Biaxial strain in the (11-20) plane required for a target maximum zone-centre phonon frequency without LO shift of ZnCdO2 (R3m)

At which biaxial strain in the (11-20) plane does the maximum zone-centre phonon frequency without LO shift of ZnCdO2 (R3m) reach 535.3 cm⁻¹, within 0.5 cm⁻¹? Calculations with SevenNet-l3i5+D3(BJ) in SevenNet answer this. The accessible settings are limited to -1, -0.5, 0, +0.5 and +1 %.

At -0.5 %, the first result is 540.7 cm⁻¹. Too high, with no direction known from one run. A second run at +0.5 % gives 535.3 cm⁻¹. This meets the target within the tolerance, and no further runs are needed.